# Tuning the lattice parameter a of ScS (rock salt) through the pressure

The aim is to find the pressure at which the lattice parameter a of ScS (rock salt) reaches 5.0842 Å within 0.0050 Å. Each run uses PBEsol in VASP. Only the settings 0, 2.5, 5 and 7.5 GPa are available for calculation.

Run 1 is at 2.5 GPa and gives 5.1157 Å.

The search has so far given a value that is too high. We used the fact that pressure usually shortens the lattice parameters to choose the next setting. That setting is 7.5 GPa. The result is 5.0508 Å.

The last two runs, joined by a straight line, point to about 4.9 GPa. The closest available setting, 5 GPa, gives 5.0819 Å.

The deviation from 5.0842 Å is within the tolerance. In total, the search took three runs.